Setting the band gap of SiGe3O8 (P2) by varying the biaxial strain in the (100) plane

The aim is the biaxial strain in the (100) plane at which SiGe3O8 (P2) has a band gap of 2.747 eV, to within 0.020 eV. Calculations use PBEsol in VASP 6.6.1. The choice is limited to -2.25, -1.5, -0.75 and 0 %, since calculations are possible at these settings and at no others.

A first run at −1.5 % yields 2.902 eV.

That is too high, and one run does not show which way to go, so a second run follows at −0.75 %. It gives 2.756 eV.

This is within the tolerance. The search is complete after two runs.